At what biaxial strain in the (10-10) plane does CdZnS2 (P3m1) attain a mean nearest-neighbour distance of 2.3995 Å, to within 0.0010 Å? Calculations with Stillinger-Weber in LAMMPS are used to answer this. Within this study, a crystal can be evaluated at 0, +1, +2 and +3 % only.

The initial setting is 0 %. This gives 2.3920 Å.

The result up to this point is too low. Given that stretching a crystal usually moves its atoms apart, the setting +1 % is examined next. It gives 2.3988 Å.

This agrees with the target of 2.3995 Å within the tolerance, and the search ends after two runs.